Using GFN1-xTB in tblite, we searched for the strain along [110] under uniaxial stress at which AlAs (zinc blende) has a transverse strain of -1.00 %, within 0.09 %. Only -3, -1.5, +1.5 and +3 % are available as settings for the runs.

We started at -3 %. This gives 0.89 %. The current result is too high. Because a crystal that is stretched in one direction usually shrinks across it, the search moved to +1.5 %, which gave -0.48 %. A straight line through the last two runs points to about +3.2 %. The run at +3 %, the nearest setting, gives -0.98 %. The result is close enough to -1.00 %, so no further runs were needed.